At which pressure does Al2InSb3 (P3m1) have a maximum zone-centre phonon frequency without LO shift of 327.2 cm⁻¹, to within 1.0 cm⁻¹? We address this with PBEsol calculations in VASP. Runs were possible only at the settings 0, 1.5, 3 and 4.5 GPa.

The first run, at 0 GPa, gives 316.9 cm⁻¹. Since the first setting lies at one end of the range, a result that is too low leaves only one side open. The search moves to 3 GPa. This run gives 335.9 cm⁻¹. Fitting a straight line to the last two runs points to about 1.6 GPa. We take 1.5 GPa as the nearest option. The result is 326.8 cm⁻¹. This is close enough to the target value of 327.2 cm⁻¹. The search therefore ends.

The following table repeats each run from the text above in sequence.

| pressure (GPa) | max. phonon at Γ, no LO shift (cm⁻¹) |
|---|---|
| 0 | 316.9 |
| 3 | 335.9 |
| 1.5 | 326.8 |